## Which of the crystals of four elements has the wanted band gap

The question here is which of 14 crystals of four elements has a band gap of 2.24 eV, within 0.10 eV. The band gap is calculated with GLLB-SC in GPAW, one candidate at a time. The structures used here are not relaxed with the same method. They were relaxed earlier with PBEsol. Each candidate's mean atomic mass is known in advance and appears in the table below.

| candidate | structure | mean atomic mass (u) |
|---|---|---|
| MgAlGaO4 | Imma | 26.4 |
| Zn2Cd2Se3S | Fmm2 | 78.1 |
| LiTi2BiO6 | R3 | 40.8 |
| Ti4Pb2O9F2 | C2/m | 46.3 |
| MgCd3Se2S2 | Cm | 72.9 |
| Al2GaBN4 | P3m1 | 23.8 |
| MgZn2Te2Se | Imm2 | 81.5 |
| Be3CdSeS3 | P3m1 | 39.3 |
| Ti2Pt2SiGe | R3m | 97.8 |
| NaInI2O6 | Pc | 48.8 |
| AlCd2AgS4 | Pmn2_1 | 61.0 |
| TaCu3Se3S | R3m | 80.1 |
| CaZnTeSe | P3m1 | 78.0 |
| Mg2ZnCdO4 | Pm | 36.3 |

In earlier results for crystals of four elements, the band gap was mostly smaller when the mean atomic mass was higher. The next candidate is chosen with this in mind. The search begins with Ti2Pt2SiGe, and the result is 1.48 eV. The value lies below the target. The next candidate, MgZn2Te2Se, has a lower mean atomic mass of 81.5 u and yields 2.24 eV. So this is the crystal that was looked for, and no further candidates need to be checked.